Finding a crystal with a given density among crystals of two elements

We want a crystal with a density of 11.5 g/cm³, to within 0.3 g/cm³, from a list of 10 crystals of two elements. The calculations, with PBEsol in GPAW 26.7.0, go one candidate at a time.

The following table shows the mean atomic mass of each candidate, a property available before the search begins.

\begin{tabular}{lrr}
\hline
candidate & structure & mean atomic mass (u) \\
\hline
RuMo & Amm2 & 99 \\
ScTe & NiAs type & 86 \\
RbNa3 & Fm-3m & 39 \\
HfSb & CsCl type & 150 \\
HfIn & Pnma & 147 \\
NbGe2 & I4/mmm & 79 \\
NbNi4 & I4/m & 66 \\
Ge7Sn & Pmm2 & 78 \\
MnZn3 & Cu3Au type & 63 \\
SiGe7 & C2/m & 67 \\
\hline
\end{tabular}

Earlier results for crystals of two elements show that those with a higher mean atomic mass mostly have a higher density as well. This trend guides the choice among the candidates. The first candidate is MnZn3, whose density comes out at 8.0 g/cm³. The result is below the target. Turning to a crystal with a higher mean atomic mass, we pick RuMo (99 u) and get 11.4 g/cm³. This is close enough to the target of 11.5 g/cm³, so this crystal is the one the search was looking for, found after two runs.